## Which of the crystals that contain neodymium has the volume per atom we need

Here is the search for a volume per atom of 23.113 Å³, within 1.000 Å³, among 8 crystals that contain neodymium. The volume per atom was calculated for one candidate at a time, with MACE-MPA-0 in MACE 0.3.16.

The table below lists each candidate together with its mean atomic mass, known beforehand.

| candidate | mean atomic mass (u) |
|---|---|
| NdY (R-3m) | 117 |
| Nd2VZnO6 (P4/mmm) | 50 |
| NdMn6Si6 (P6/mmm) | 49 |
| NdAlO3 (cubic perovskite) | 44 |
| NdS (rock salt) | 88 |
| LaNd (R-3m) | 142 |
| Nd2AlGaO6 (R-3) | 48 |
| Ba2NdIn (Heusler) | 133 |

Among crystals that contain neodymium, a higher mean atomic mass usually goes with a larger volume per atom, at least in earlier results. That steered which candidates I picked. NdAlO3 was calculated first and gave a volume per atom of 10.757 Å³. With the result too low, I turned to NdS, which has a higher mean atomic mass (88 u), and obtained 23.809 Å³. So this is the crystal in question, and the search ended after two runs.